Locating the strain along [001] under uniaxial stress at which TiN (rock salt) reaches a set Fermi velocity

Question: at which strain along [001] under uniaxial stress does the Fermi velocity of TiN (rock salt) reach 7.314 ×10⁵ m/s, within 0.010 ×10⁵ m/s? We answer it with calculations using r2SCAN in the unnamed plane-wave code. The available settings are 0, +1.2, +2.4 and +3.6 %. There are no runs at any other setting.

The first calculation, at +2.4 %, yields 7.134 ×10⁵ m/s. 0 % next, since the result is too low and a single run shows no direction. It gives 7.312 ×10⁵ m/s. That is close enough to 7.314 ×10⁵ m/s, within the tolerance, so the search ends after two runs.